The question here is which of 11 point defects in crystals that contain nitrogen has a substitution energy of 2.691 eV, within 0.200 eV. The substitution energy is calculated with PBEsol in VASP, one candidate at a time. We already have the change in volume per atom of each candidate from earlier calculations. I have listed them here:

\begin{tabular}{lrrr}
\hline
candidate & crystal structure & defect & change in volume (\%) \\
\hline
Sc3AlN4 & Cmmm & C-doped, cell of 32 atoms & 0.709 \\
AlIn2N3 & P3m1 & Sn-doped, cell of 36 atoms & 2.361 \\
TaN & P-62m & Zr-doped, cell of 36 atoms & 0.483 \\
ScInN2 & P4/mmm & Co-doped, cell of 32 atoms & -2.677 \\
Sc3Al2N5 & R-3m & Sn-doped, cell of 40 atoms & 1.795 \\
AlN & zinc blende & Zn-doped, cell of 54 atoms & 0.506 \\
Si2GeN4 & Cc & In-doped, cell of 28 atoms & 3.335 \\
TaNbN & P3m1 & C-doped, cell of 27 atoms & 0.263 \\
YScIn2N4 & R3m & Zr-doped, cell of 32 atoms & -1.172 \\
BC2N & Pmm2 & Se-doped, cell of 32 atoms & 9.127 \\
Al2Ga2PN3 & P3m1 & Se-doped, cell of 32 atoms & 1.484 \\
\hline
\end{tabular}

What helps here is that, for point defects in crystals that contain nitrogen, earlier results show a larger change in volume per atom mostly going with a higher substitution energy. I picked candidates on that basis. The first candidate was Se-doped Al2Ga2PN3, with a substitution energy of 0.304 eV. Too low, so the search moved to a larger change in volume per atom. The next candidate, In-doped Si2GeN4 with 3.335 %, gave 2.704 eV. With 2.704 eV, In-doped Si2GeN4 meets the target of 2.691 eV. In all, this took two runs.